## Finding the biaxial strain in the (10-10) plane that gives ZnHgTeSe (R3m) a target mean nearest-neighbour distance

We look for the biaxial strain in the (10-10) plane that brings the mean nearest-neighbour distance of ZnHgTeSe (R3m) to 2.5790 Å, with a tolerance of 0.0020 Å. Each run uses PBEsol in GPAW 26.7.0. For this task, you pick your runs from -3, -2, -1 and 0 % and from nothing else.

At 0 %, the first calculation yields 2.5896 Å. The current value is too high. From physics we know that stretching a crystal usually moves its atoms apart, so -1 % is the sensible next choice. It yields 2.5778 Å. This lies within the tolerance, so the search stops. Exactly 2.5790 Å corresponds to about -0.90 %, interpolated between the runs.